Calculations with PET-OMAD-S+D3(BJ) in UPET are run on 11 crystals of space group P-42m, one after the other, until one has a formation energy of -0.3035 eV/atom within 0.0400 eV/atom. The following table gives the volume per atom of every candidate. The values come from earlier calculations.

| candidate | volume per atom (Å³) |
|---|---|
| ScAl2InN4 | 12.273 |
| ScAl2BN4 | 9.893 |
| Ga4SbAs2P | 22.637 |
| GaInB2N4 | 9.031 |
| AlGa2BP4 | 17.300 |
| YScAl2N4 | 12.786 |
| YAl2GaN4 | 12.164 |
| ZnGa2S4 | 19.487 |
| AlGaB2P4 | 15.180 |
| In4SbAs2P | 28.076 |
| Al4SbAs2P | 23.012 |

For crystals of space group P-42m, a larger volume per atom mostly goes with a higher formation energy. The choice of candidate follows this. The first candidate is ZnGa2S4. Its formation energy comes out at -0.8398 eV/atom. The value is below the target, so we pick a larger volume per atom. In4SbAs2P has 28.076 Å³ and gives -0.0770 eV/atom. The value is above the target, so we pick a smaller volume per atom. Al4SbAs2P has 23.012 Å³ and gives -0.2827 eV/atom. That is within the tolerance, so this crystal is the one sought. The search took three runs.